Finding a match for a specified entropy at 298 K among crystals of space group Pm-3m that contain carbon

The goal was to identify which of 16 crystals of space group Pm-3m that contain carbon has an entropy at 298 K of 27.65 J/(K·mol of atoms) to within 0.90 J/(K·mol of atoms). For this purpose, the entropy at 298 K was calculated with PET-OMAD-S in UPET 0.3.1, one candidate after another. The candidates and their mean nearest-neighbour distance, taken from earlier calculations, are summarised in the following table.

| candidate | mean nearest-neighbour distance (Å) |
|---|---|
| Ti4CN3 | 2.11 |
| Y3InC | 2.63 |
| ZrNb3C4 | 2.25 |
| Hf3TaC4 | 2.28 |
| Lu3InC | 2.56 |
| Zr3NbC4 | 2.30 |
| Ti3CdC | 2.27 |
| Zr4C3N | 2.32 |
| ZrTi3C4 | 2.21 |
| ZrHf3C4 | 2.31 |
| Hf3NbC4 | 2.28 |
| Lu3TlC | 2.56 |
| Sc3PbC | 2.44 |
| TiTa3C4 | 2.20 |
| Ti3AlC | 2.24 |
| Zr3TiC4 | 2.29 |

Earlier results for crystals of space group Pm-3m that contain carbon link a larger mean nearest-neighbour distance to a higher entropy at 298 K in most cases, and this tendency served as a guide in choosing among them. We began with ZrTi3C4, for which the calculation yields 14.80 J/(K·mol of atoms). The value falls short of the target, and we therefore selected Sc3PbC, whose mean nearest-neighbour distance of 2.44 Å is larger. Its calculation gives 27.27 J/(K·mol of atoms). This crystal is therefore the one sought, and the search ended after two runs.